The aim is to find, among 10 crystals that contain gallium, a crystal whose Young's modulus is within 0.7 GPa of 87.7 GPa. Each candidate is calculated in turn with GFN1-xTB in tblite 0.8.0. Values of volume per atom for all candidates, taken from earlier calculations, are as follows.

```
candidate           volume per atom (Å³)
Al3GaIn2P6 (P3m1)                 23.113
Ga6SbAs2P3 (P3m1)                 23.996
AlGa2As3 (P3m1)                   23.209
Al3Ga3As2P4 (Cm)                  22.122
AlGa3SbAsP2 (Pmm2)                23.724
Al2Ga3SbAs4 (R3m)                 23.952
AlGa5As6 (C222)                   23.648
AlGa4InAs6 (P3m1)                 23.708
AlGa3SbP3 (P3m1)                  23.358
AlGa2In2P5 (C222)                 23.510
```

Previous results for crystals that contain gallium link a larger volume per atom mostly to a lower Young's modulus, and the choice is based on this. Al3GaIn2P6 comes first and gives 83.0 GPa. This is too low, so a crystal with a smaller volume per atom follows: Al3Ga3As2P4 (22.122 Å³), which gives 88.0 GPa. This is the crystal sought, and the search ends.